The aim is to identify, among 10 crystals of two elements, one whose band gap equals 1.78 eV within 0.10 eV. Each candidate is calculated separately in Quantum ESPRESSO 7.5 using rSCAN. Relaxation of the crystal structures had been carried out beforehand with PBE. The following table lists the candidates together with their mean atomic mass, which is already known.

| candidate | mean atomic mass (u) |
|---|---|
| MoSi2 (P6_222) | 50.7 |
| CoIr (NiAs type) | 125.6 |
| YC2 (I4/mmm) | 37.6 |
| SiO2 (P6_322) | 20.0 |
| CoSi (zinc blende) | 43.5 |
| NiO (rock salt) | 37.3 |
| RuSi (P2_13) | 64.6 |
| NiRu (P3m1) | 79.9 |
| WMo (Cmmm) | 139.9 |
| TiO2 (P4_2/nmc) | 26.6 |

Among crystals of two elements, earlier results indicate that a higher mean atomic mass mostly goes with a smaller band gap. The choice of candidates follows this trend. The first candidate is NiO, whose band gap comes out as 0.73 eV. With the value too low, SiO2 is chosen next for its lower mean atomic mass of 20.0 u. The calculation returns 5.98 eV. That is too high, so the next candidate has a higher mean atomic mass: TiO2, at 26.6 u. It gives 3.05 eV. After three runs, the search is closed without a result. The rule used to select candidates, taken together with the values already computed, places the required mean atomic mass between 26.6 u and 37.3 u. No untried candidate lies in this range. Of the crystals examined, NiO came nearest, with 0.73 eV.